We search among 11 crystals that contain bismuth for one with an effective electron mass of 0.252 mₑ. A difference of 0.030 mₑ is allowed. Each candidate is calculated in turn with r2SCAN+rVV10 in the unnamed code. Below is the minimum direct gap of each candidate, as found in earlier calculations.

| candidate | structure | minimum direct gap (eV) |
|---|---|---|
| GeBiSb3Se7 | P3m1 | 0.32 |
| Ca2TaBiO6 | Pmm2 | 2.32 |
| Sr2NbBiO6 | Amm2 | 3.74 |
| Li2NbBiO6 | R3 | 2.15 |
| Bi2Te3 | R-3m | 0.67 |
| TaSn2BiO6 | Pmm2 | 2.00 |
| NbPb2BiO6 | Pmm2 | 1.81 |
| Li2BiSbO6 | R3 | 2.46 |
| LaNiBi | half-Heusler | 0.99 |
| Al2Bi2Te3S3 | Pm | 0.76 |
| LiBiBr2Cl2 | Cmmm | 3.29 |

For crystals that contain bismuth, earlier results link minimum direct gap and effective electron mass. Where the minimum direct gap is larger, the effective electron mass is mostly larger too. This helps us pick candidates.

1. First we calculate LaNiBi. Its effective electron mass is 0.524 mₑ.
2. Too high. We need a smaller minimum direct gap, so we take GeBiSb3Se7 (0.32 eV). It gives 0.150 mₑ.
3. A linear estimate through the two most recent results gives a minimum direct gap of about 0.50 eV. Of the candidates still available, Bi2Te3 lies nearest at 0.67 eV, and its result is 0.121 mₑ.
4. The rule of thumb did not work for Bi2Te3. Its result lies further from the target. The minimum direct gap is only part of the story. We go on. As the result lies below the target, the search continues with Al2Bi2Te3S3, where the minimum direct gap is larger at 0.76 eV, and obtains 0.255 mₑ.

It is within the tolerance, so the search ends with this crystal.